Finding the pressure that gives Si (P6_3/mmc) the wanted volume per atom

At which pressure does Si (P6_3/mmc) have a volume per atom of 18.7 Å³? We accept a deviation of 0.1 Å³. The calculations use PBEsol in Quantum ESPRESSO. You can run the calculation at 0, 2, 4 and 8 GPa, but at no other setting.

At 0 GPa, the first run gives 20.0 Å³. The current value is too high. Because pressure lowers the volume per atom, the next setting is 2 GPa. This run gives 19.6 Å³. From the last two runs, a straight line points to about 6.5 GPa. We use 8 GPa, the nearest available setting. The result is 18.6 Å³. The run at 8 GPa gives 18.6 Å³. This is within the tolerance, so the search ends after three runs.